Finding the biaxial strain in the (010) plane that gives Ta2Nb2AsP3 (Cm) the wanted mean nearest-neighbour distance

The question addressed here is at which biaxial strain in the (010) plane the mean nearest-neighbour distance of Ta2Nb2AsP3 (Cm) reaches 2.502 Å, within 0.002 Å, and calculations with VASP at the PBEsol level are used to answer it. It should be kept in mind that the available settings are limited to -2.4, -1.2, 0, +1.2 and +2.4 %.

At +1.2 %, the initial calculation yields 2.534 Å.

The result so far was too high, and since stretching a crystal usually moves its atoms apart, the next run used 0 %, which gave 2.525 Å.

A linear estimate based on the two latest runs gives roughly −3.1 %, and the calculation at the closest available setting, −2.4 %, returns 2.501 Å.

The result is therefore close enough to the target, and the search concluded after three runs.